# The density of ZrPbSeO2 (P4/mmm) as a function of pressure

The question here concerns ZrPbSeO2 (P4/mmm): for what pressure is its density equal to 7.28 g/cm³, within 0.04 g/cm³? I address it with PET-OMat-S, as implemented in UPET 0.3.1. Calculations are available only at the following settings: 0, 3, 6 and 12 GPa.

The run at 6 GPa, with which I began, gives 7.46 g/cm³.
The value so far is too high. Since pressure raises the density, I move to 0 GPa, which gives 7.03 g/cm³.
A straight line through the last two runs reaches the target at about 3.5 GPa. The nearest available setting is 3 GPa, and there I obtain 7.26 g/cm³.
This meets the target of 7.28 g/cm³ within the tolerance, which concludes the search.